Lattice parameter c of NaZn2 (P6/mmm) as a function of pressure

Problem: at which pressure does the lattice parameter c of NaZn2 (P6/mmm) reach 2.82 Å, within 0.02 Å? Calculations with PW91 in SIESTA answer this. Admissible settings: 0, 4, 8 and 16 GPa. No intermediate values can be computed.

First run: 8 GPa, result 2.72 Å. The last result is too low, and pressure usually shortens the lattice parameters. Accordingly, 4 GPa is tried next. It yields 2.83 Å. The deviation from the target 2.82 Å is within the tolerance. The search ends here. An exact value of 2.82 Å corresponds, by interpolation, to about 4.36 GPa.